We search 9 crystals of four elements for an elastic constant C11 of 362.9 GPa, within 10.0 GPa, calculating one candidate at a time with MACE-MPA-0 in MACE 0.3.16.

The following table gives each candidate with its mean nearest-neighbour distance, taken from earlier calculations.

```
candidate,structure,mean nearest-neighbour distance (Å)
LaTi2AgO6,P4/mmm,2.108
LuY2ScO6,P3m1,2.213
ZnSn2PbO6,R3,2.126
TaInSi2O8,I-4m2,1.724
MgIn2SbP,P6_3mc,2.774
Sc2GaInS6,P-6m2,2.510
Zn2AlPN4,I-4,1.796
Cs2ZnMoF6,Fm-3m,2.417
Cr4AlAuS8,F-43m,2.349
```

The choice is guided by earlier results for crystals of four elements, in which a larger mean nearest-neighbour distance mostly coincides with a lower elastic constant C11.

Starting with LuY2ScO6, the result is 246.7 GPa. Being below the target, this calls for a smaller mean nearest-neighbour distance. Zn2AlPN4, at 1.796 Å, gives 239.4 GPa. Against the rule of thumb, the value for Zn2AlPN4 departs from the target. The mean nearest-neighbour distance is therefore only a partial guide, and the search continues. Being below the target, this calls for a smaller mean nearest-neighbour distance. TaInSi2O8, at 1.724 Å, gives 365.4 GPa. This result lies within the tolerance, so this crystal is the one looked for.